**Locating a prescribed maximum zone-centre phonon frequency without LO shift among crystals that contain scandium**

Of 10 crystals that contain scandium, one with a maximum zone-centre phonon frequency without LO shift of 668 cm⁻¹, within 20 cm⁻¹, is sought. Each candidate is calculated in turn with r2SCAN+SOC in the unnamed plane-wave code.

Mean nearest-neighbour distance of the candidates, from earlier calculations:

| candidate | structure | mean nearest-neighbour distance (Å) |
|---|---|---|
| ScAs | rock salt | 2.737 |
| Sc3GaN4 | Cmmm | 2.193 |
| ScTe | rock salt | 2.943 |
| Sc3InN4 | Cmmm | 2.245 |
| ScN | rock salt | 2.249 |
| ScS | rock salt | 2.605 |
| ScSe | rock salt | 2.731 |
| ScP | rock salt | 2.659 |
| ScBi | rock salt | 3.000 |
| Sc3AlN4 | Cmmm | 2.175 |

Among crystals that contain scandium, a larger mean nearest-neighbour distance has mostly gone with a lower maximum zone-centre phonon frequency without LO shift in earlier results. The choice of candidate follows this trend. The first candidate is ScBi. Its maximum zone-centre phonon frequency without LO shift: 188 cm⁻¹. Since the last result is too low, the next candidate has a smaller mean nearest-neighbour distance: ScN, at 2.249 Å, giving 301 cm⁻¹. Below the target, so the choice moves to a smaller mean nearest-neighbour distance. Sc3GaN4 (2.193 Å) gives 681 cm⁻¹. The target is 668 cm⁻¹, and this crystal meets it. Total: three runs.